Search over share of Sb replaced by P for a set density in KMgSb (P4/nmm)

This entry looks for the share of Sb replaced by P at which KMgSb (P4/nmm) has a density of 3.299 g/cm³, within 0.060 g/cm³. The runs use PBEsol in VASP. Runs are available only at 0, 25, 50, 75 and 100 %.

Starting at 50 % gives a value of 2.741 g/cm³.

The value lies below the target. A second point is needed. At 0 %, the result is 3.274 g/cm³. That is within the allowed distance from 3.299 g/cm³. The search is complete.